Among 14 crystals that contain boron, we calculate the bulk modulus of one candidate at a time with PET-OMAD-S in UPET 0.3.1, looking for one within 8.0 GPa of 236.8 GPa. We can start from earlier results, which give the following values of mean nearest-neighbour distance for the candidates.

```json
[
  {"candidate": "TiB", "structure": "Pnma", "mean nearest-neighbour distance (Å)": 2.0692},
  {"candidate": "AlB3P4", "structure": "P3m1", "mean nearest-neighbour distance (Å)": 2.0161},
  {"candidate": "Al2BAs2P", "structure": "Imm2", "mean nearest-neighbour distance (Å)": 2.1855},
  {"candidate": "TaNbB2", "structure": "P4/mmm", "mean nearest-neighbour distance (Å)": 2.2884},
  {"candidate": "B3PN2", "structure": "Imm2", "mean nearest-neighbour distance (Å)": 1.6438},
  {"candidate": "Cr2B", "structure": "I4/mcm", "mean nearest-neighbour distance (Å)": 2.1547},
  {"candidate": "AlBSbP", "structure": "R3m", "mean nearest-neighbour distance (Å)": 2.1400},
  {"candidate": "InB3Sb4", "structure": "R3m", "mean nearest-neighbour distance (Å)": 2.3550},
  {"candidate": "Zr2TaB6", "structure": "R-3m", "mean nearest-neighbour distance (Å)": 2.0240},
  {"candidate": "Al2Ga3BP6", "structure": "Cm", "mean nearest-neighbour distance (Å)": 2.1902},
  {"candidate": "B3P2N", "structure": "Imm2", "mean nearest-neighbour distance (Å)": 1.7140},
  {"candidate": "MgB2", "structure": "P6/mmm", "mean nearest-neighbour distance (Å)": 2.0089},
  {"candidate": "GaBSb2", "structure": "P3m1", "mean nearest-neighbour distance (Å)": 2.3758},
  {"candidate": "B4P3N", "structure": "Cm", "mean nearest-neighbour distance (Å)": 1.7792}
]
```

Earlier results for crystals that contain boron offer a useful guide: those with a larger mean nearest-neighbour distance mostly have a lower bulk modulus.

We start with Cr2B, which comes out at 266.7 GPa. The value lies above the target. A crystal with a larger mean nearest-neighbour distance should help, so TaNbB2 (2.2884 Å) is next, giving 234.1 GPa. So this is the crystal we set out to find, and it took two runs to get there.